This search concerns Sr3Hf2O7 (I4/mmm): which pressure brings its mean nearest-neighbour distance to 2.1712 Å, within 0.0010 Å? Each run is a calculation with PBEsol in VASP. Only the settings 0, 1.5, 3, 4.5 and 6 GPa are available for runs.

A first run is made at 6 GPa. It gives 2.1485 Å. As pressure usually brings the atoms closer together, and the present result is too low, the setting 3 GPa lies on the appropriate side. Its run gives 2.1616 Å. The last two runs, joined by a straight line, point to about 0.8 GPa. At 1.5 GPa, the nearest setting available, the result is 2.1686 Å. The last step went the right way but not far enough, so the next run is at 0 GPa. It gives 2.1759 Å. The settings 0 GPa and 1.5 GPa are adjacent, and the target, 2.1712 Å, falls between their results. Neither lies within the tolerance, so the search ends without a match. The nearest result is that of 1.5 GPa, 2.1686 Å. Linear interpolation places the target at about 1.0 GPa.